We want the lattice parameter c of GaP (wurtzite) to be 6.3931 Å, within 0.0007 Å. The question is which share of Ga replaced by Al gives this. Calculations with PBE in VASP 6.6.1 answer it. The runs can be done at 0, 33.3, 66.7, 83.3 and 100 %. No other settings are possible.

Start with 66.7 %. The calculation returns 6.3868 Å. The value is below the target. We do not yet know the direction. A second run at 100 % gives 6.3793 Å. Fit a straight line to the last two points. The target falls at about 39 %. So the next run is at 33.3 %. It gives 6.3912 Å. The direction was right. The step was too small. A run at 0 % gives 6.3929 Å. The result lies within the tolerance. We are done after four runs.

We now collect the runs in one table. They appear in the order in which they were made.

\begin{tabular}{lr}
\hline
share replaced (\%) & c (Å) \\
\hline
66.7 & 6.3868 \\
100 & 6.3793 \\
33.3 & 6.3912 \\
0 & 6.3929 \\
\hline
\end{tabular}